We sought the number of layers at which the ionisation energy of SnSe2 (CdI2 type) reaches 6.131 eV, within 0.008 eV, using r2SCAN calculations in VASP. Structural relaxation preceded these calculations and was done with PBE+D3(BJ). Runs can be carried out only at 1, 2, 3 and 5 layers, with no intermediate settings.

The first run, at 2 layers, gives 6.263 eV.

This exceeds the target, so a second run at 5 layers was needed to see which way to proceed, and it gives 6.129 eV. This value is within the tolerance, so the search ends after two runs.